Finding a target Young's modulus in crystals of four elements

Goal: among 9 crystals of four elements, find one whose Young's modulus is 298.0 GPa within 10.0 GPa. Calculations use PET-MAD-S 1.6+D3(BJ) in UPET, one crystal at a time. Earlier calculations provide the following values of mean nearest-neighbour distance for the candidates.

```
candidate          mean nearest-neighbour distance (Å)
BiSbS2I2 (Pmc2_1)                                2.745
GaIn3TeSe3 (Pm)                                  2.602
Y2Sc3Al2N7 (R3m)                                 2.215
Zn2CdHgSe4 (R3m)                                 2.509
ZrHfMo4O16 (C2/m)                                1.784
Cd3HgSe2S2 (Pm)                                  2.566
Sc3Al2InN6 (Cm)                                  2.095
MgCd4Te3Se2 (R3m)                                2.694
Mg2SiGeN4 (Pc)                                   1.850
```

Among crystals of four elements, mean nearest-neighbour distance and Young's modulus mostly move in opposite directions: a larger mean nearest-neighbour distance tends to mean a lower Young's modulus. This guides our choice. First candidate: MgCd4Te3Se2, with 36.2 GPa. Too low. Next is Sc3Al2InN6, whose mean nearest-neighbour distance is smaller, at 2.095 Å. The result is 304.7 GPa. That matches 298.0 GPa. The search ends after two runs.